Using r2SCAN in the unnamed code, I calculate the formation energy of 15 crystals that contain hafnium one at a time until one gives -2.929 eV/atom within 0.100 eV/atom.

For each candidate, the volume per atom is available from earlier calculations:

```
candidate,volume per atom (Å³)
Zr2HfS6 (P-3m1),20.274
HfW2MoO8 (P2/m),11.535
ZrHfN2 (P-6m2),11.835
Hf5S4 (I4/m),19.556
BaSrHfPbO6 (F-43m),14.806
ZrHfO4 (Cmmm),12.714
Hf2TiC2N (P-3m1),11.480
HfSi3O8 (Immm),9.021
LaHfN2 (R-3m),14.308
Hf2Ti5NbSi8 (Pmm2),15.596
ZrHfCd2O6 (P4/mmm),13.641
HfZnCu2Se4 (I-4),22.942
Hf2N (CdI2 type),15.505
HfSnO4 (Cm),14.299
SrHfO3 (P4/mbm),13.714
```

Among crystals that contain hafnium, those with a larger volume per atom have mostly shown a higher formation energy in earlier results. I relied on this when selecting candidates.

My first calculation is for Hf2TiC2N and gives -1.409 eV/atom. That is too high, so I take a crystal with a smaller volume per atom next: HfSi3O8, with 9.021 Å³. It gives -2.919 eV/atom. It matches the target of -2.929 eV/atom, so the search ends with this crystal.